The aim is to find, among 11 films with (001) faces that contain silver, one with a surface energy of 0.8 J/m² to within 0.1 J/m². Each candidate was calculated in turn with PET-MAD-S 1.6 in UPET 0.3.1. Earlier calculations give the mean nearest-neighbour distance of each candidate:

```json
[
  {"candidate": "TaAg(001)", "crystal structure": "P4/nmm", "film": "12.1 Å", "mean nearest-neighbour distance (Å)": 2.8037},
  {"candidate": "Ag(001)", "crystal structure": "fcc", "film": "12.4 Å", "mean nearest-neighbour distance (Å)": 2.8836},
  {"candidate": "LiAg(001)", "crystal structure": "I4_1/amd", "film": "4.5 Å", "mean nearest-neighbour distance (Å)": 2.7730},
  {"candidate": "AgCl(001)", "crystal structure": "rock salt", "film": "10.9 Å", "mean nearest-neighbour distance (Å)": 2.7127},
  {"candidate": "BaTiAg2Se4(001)", "crystal structure": "I222", "film": "12.6 Å", "mean nearest-neighbour distance (Å)": 2.5718},
  {"candidate": "Ag2Pd(001)", "crystal structure": "Immm", "film": "8.6 Å", "mean nearest-neighbour distance (Å)": 2.7837},
  {"candidate": "Zr2Ag(001)", "crystal structure": "I4/mmm", "film": "6.1 Å", "mean nearest-neighbour distance (Å)": 2.9434},
  {"candidate": "AgAu2Sn(001)", "crystal structure": "Cmcm", "film": "7.4 Å", "mean nearest-neighbour distance (Å)": 2.8640},
  {"candidate": "AgPbAsS3(001)", "crystal structure": "P2_1/c", "film": "7.2 Å", "mean nearest-neighbour distance (Å)": 2.4154},
  {"candidate": "AgAu4(001)", "crystal structure": "C2/m", "film": "6.1 Å", "mean nearest-neighbour distance (Å)": 2.7899},
  {"candidate": "Al2CuAg2(001)", "crystal structure": "Immm", "film": "6.8 Å", "mean nearest-neighbour distance (Å)": 2.6087}
]
```

For films with (001) faces that contain silver, earlier results show that a larger mean nearest-neighbour distance mostly goes with a higher surface energy. The choice of candidate follows this. We began with AgAu4(001), which gives 1.0 J/m². Above the target, hence a smaller mean nearest-neighbour distance: LiAg(001), with 2.7730 Å, gives 0.7 J/m². So this is the one, and the search is complete after two runs.